Search among crystals of four elements for a given density

Target: a density of 7.56 g/cm³, within 0.30 g/cm³, among 10 crystals of four elements. Each candidate is calculated in turn with PBEsol in the unnamed plane-wave code.

For all candidates, the mean atomic mass is known beforehand:

| candidate | mean atomic mass (u) |
|---|---|
| PdPt3Si2Ge2 (P1) | 111.6 |
| ZrHfNb2N4 (Pmm2) | 63.9 |
| TaW4Si7Ge3 (Cm) | 88.7 |
| ZnAlPSe (R3m) | 50.6 |
| AlIn2As2P (Imm2) | 72.9 |
| Lu2CdSiO6 (R-3) | 58.6 |
| K4MoCO6 (C2) | 30.0 |
| Ga2Pd3PtGe2 (Pm) | 99.9 |
| Y2ZnNiO6 (R-3) | 39.8 |
| HfTiNbN3 (I4mm) | 60.2 |

For crystals of four elements, earlier results show mean atomic masses and densities rising together in most cases, and the choice of candidates follows this. First, ZrHfNb2N4 is calculated: 9.67 g/cm³. Too high, so we move to a lower mean atomic mass: ZnAlPSe, with 50.6 u, gives 3.95 g/cm³. A straight line through the last two results puts the target at a mean atomic mass of about 59.0 u. Of those left, Lu2CdSiO6 comes nearest (58.6 u) and gives 8.50 g/cm³. After three runs, the search ends without a match. The results so far and the rule guiding the search place the wanted mean atomic mass between 50.6 u and 58.6 u, and no untried candidate falls in that range. The closest result was that of Lu2CdSiO6, at 8.50 g/cm³.